We ask which of 8 crystals of space group C2/m has a volume per atom of 16.159 Å³, within 0.300 Å³, and calculate the volume per atom one candidate at a time with PBEsol in Quantum ESPRESSO 7.5.

Each candidate comes with a known mean atomic mass, listed below.

```
candidate  mean atomic mass (u)
InCu7O4                    52.0
CrNiB8                     19.7
Mg3BiSb                    80.7
La2V2O9                    40.3
La2Nb2O9                   46.7
Ti2NbMoO8                  34.4
La2Ta2O9                   60.3
Ti6CN5                     30.8
```

Among crystals of space group C2/m, a higher mean atomic mass mostly goes with a larger volume per atom, according to earlier results. The search uses this to pick the next candidate. We begin with InCu7O4, which gives 13.804 Å³. Since the value lies below the target, we choose a higher mean atomic mass and calculate La2Ta2O9 (60.3 u), which gives 14.663 Å³. A linear estimate from the last two results suggests a mean atomic mass of about 74.8 u. Among those left, Mg3BiSb is closest with 80.7 u. Its result is 26.621 Å³. The search rule, applied to the results so far, puts the mean atomic mass of the wanted crystal between 60.3 u and 80.7 u. No remaining candidate has a mean atomic mass in that window, so the screening stops here. The nearest value comes from La2Ta2O9, with 14.663 Å³.